Out of 9 crystals that contain oxygen, we wanted the one whose density is 4.88 g/cm³, give or take 0.10 g/cm³. Each candidate was calculated in turn with PET-OMAD-S, using UPET.

The mean atomic mass of every candidate was known beforehand. Here it is:

```
candidate  structure  mean atomic mass (u)
NbCoO4          C2/m                    36
Al2O3         Cmc2_1                    20
Y2O3            R-3c                    45
GeSn3O8         Cmmm                    46
KNbO3            R-3                    36
VO2         P4_2/mnm                    28
NbVMo2O8        P2/m                    39
MgO2            R-3m                    19
BaSrZr2O6      I-42m                    50
```

A helpful pattern from earlier work on crystals that contain oxygen is that those with a higher mean atomic mass mostly have a higher density. We can use that to decide which candidate to try.

Starting with Y2O3, the calculated density is 5.26 g/cm³. Too high, so the next choice is a crystal whose mean atomic mass is lower. That is NbVMo2O8, at 39 u, and it comes out at 6.01 g/cm³. This time the rule of thumb failed: NbVMo2O8 ended up further from the target. Clearly there is more to it than the mean atomic mass, but the search continues. Since the value was too high, VO2 was calculated next, its mean atomic mass of 28 u being lower. The result was 4.83 g/cm³. That is close enough to 4.88 g/cm³, so the search stops with this crystal.